Using BLYP in VASP, we look for the pressure that brings the c-axis Drude plasma energy of Y (hcp) to 5.78 eV, within 0.03 eV. Before these calculations, the structures had been relaxed with another method, PBEsol. The set of allowed settings is limited to 0, 1.5, 3 and 4.5 GPa.

We start at 0 GPa. This gives 5.27 eV. The first run used a setting at one end of the range, and its value came out too low. Only settings on one side remain, so the next run uses 1.5 GPa. It gives 5.49 eV. A straight line through the last two runs reaches the target at about 3.5 GPa. The nearest available setting is 3 GPa, which gives 5.64 eV. The last two runs define a straight line, which crosses the target at about 4.4 GPa. At 4.5 GPa, the nearest available setting, the result is 5.78 eV. This meets the tolerance, and the search finishes.